### Screening crystals with the zinc-blende structure for a wanted value of the volume per atom

The volume per atom is to be calculated with RPBE in the unnamed code, one crystal at a time, until one of 16 crystals with the zinc-blende structure is found with a value of 35.6 Å³, within 1.0 Å³.

The following table lists the candidates with their mean atomic mass, which is known beforehand.

```
candidate	mean atomic mass (u)
HgSe	140
InP	73
GaAs	72
AlN	20
MnS	43
CdS	72
GaP	50
GaN	42
InAs	95
BN	12
HgTe	164
AlAs	51
BeSe	44
MgS	28
HfN	96
SiC	20
```

Earlier results for crystals with the zinc-blende structure show that those with a higher mean atomic mass mostly have a larger volume per atom. This guides the choice of the next candidate.

The first candidate is MnS, with a volume per atom of 15.8 Å³. Since the value is too low, the next crystal should have a higher mean atomic mass. The choice is HgTe, at 164 u, and it yields 38.6 Å³. Assuming a linear relation through the last two results, the target corresponds to a mean atomic mass of about 148 u. The remaining candidate closest to this is HgSe, with a mean atomic mass of 140 u, and it yields 32.1 Å³. The search ends here without a match. From the results so far and the rule that guided the search, the wanted crystal should have a mean atomic mass between 140 u and 164 u, but none of the untried candidates falls in that range. The closest result was that of HgTe, with 38.6 Å³.